Which of 14 crystals that contain indium has a minimum direct gap of 2.3 eV, within 0.1 eV? The minimum direct gap is calculated with HSE06 in VASP, one candidate at a time. All structures had been relaxed with r2SCAN before these calculations.

For all candidates, the mean atomic mass is known in advance. The values are as follows.

| candidate | structure | mean atomic mass (u) |
|---|---|---|
| AlIn7Sb2P6 | Pm | 78.76 |
| AlIn2As2P | Cm | 72.91 |
| AlInP2 | Pmn2_1 | 50.94 |
| In2CuAsS2 | I-4m2 | 72.04 |
| LiIn5Se8 | F-43m | 86.63 |
| InTlS2 | I4/mcm | 95.83 |
| Ga2In4As3P3 | P3m1 | 76.37 |
| Ga3In2As5 | Cm | 81.34 |
| GaInN2 | R-3m | 53.14 |
| InCuSeS | P-4 | 72.35 |
| Sc2AlIn3N6 | P2/m | 45.45 |
| LaSc4InN6 | C2/m | 43.13 |
| YSc2AlInN5 | Imm2 | 39.07 |
| In8As5P3 | Amm2 | 86.63 |

The choice is guided by earlier results for crystals that contain indium. In these, a higher mean atomic mass mostly accompanies a smaller minimum direct gap.

The search starts with LiIn5Se8, which gives 0.7 eV.

The value lies below the target. Next comes Sc2AlIn3N6, which has a lower mean atomic mass, namely 45.45 u, and gives 2.3 eV.

The result matches the target of 2.3 eV within the tolerance. This crystal is the one looked for.